We are looking among 9 films that contain hydrogen for one with an ionisation energy of 4.892 eV, to within 0.080 eV. Each candidate is calculated separately with PBEsol in GPAW. The table below lists the band gap of each candidate, taken from earlier calculations.

| candidate | crystal structure | film | band gap (eV) |
|---|---|---|---|
| Cs2PtH6(110) | Fm-3m | 12.5 Å | 3.693 |
| KHS(010) | P2_1/m | 12.2 Å | 3.139 |
| Ca2OsH6(111) | Fm-3m | 12.4 Å | 2.694 |
| RbH(110) | rock salt | 8.4 Å | 2.267 |
| BaH2(001) | Pnma | 11.6 Å | 2.401 |
| Cs2HF(11-20) | R-3m | 4.3 Å | 2.497 |
| H4BrN(110) | P-43m | 11.2 Å | 3.830 |
| Na4H2BrCl(11-20) | – | 7 Å, Br at the surface | 3.313 |
| SrH2(001) | Pnma | 14.4 Å | 2.874 |

A useful guide for films that contain hydrogen: in earlier results, a larger band gap mostly came with a higher ionisation energy. We choose candidates with this in mind.

The first candidate is H4BrN(110). Its ionisation energy comes out as 5.641 eV. Too high. The next candidate is Na4H2BrCl(11-20), with a smaller band gap of 3.313 eV, and it gives 5.003 eV. From the two latest results, a straight line gives a band gap of roughly 3.223 eV. Among those left, KHS(010) is nearest with 3.139 eV, and its result is 4.913 eV. This is close enough to the target of 4.892 eV, and the search ends with this crystal after three runs.